The aim is to determine the pressure at which the volume per atom of Si5Ge3C4 (Pm) reaches 12.82 Å³ to within 0.07 Å³. The question is addressed through calculations with PBE in GPAW. Runs were possible at 0, 5, 10 and 15 GPa only, and the discussion below is confined to these settings.

The search begins at 0 GPa, where the result is 13.79 Å³. At 5 GPa, the calculation gives 13.24 Å³. This setting was selected because the preceding value was too high and because pressure lowers the volume per atom.

Drawing a straight line through the two most recent results, the target would be met at approximately 8.8 GPa. The calculation is therefore made at 10 GPa, the nearest available setting, and gives 12.78 Å³. The result agrees with the target of 12.82 Å³ to within the tolerance, so no further runs are required.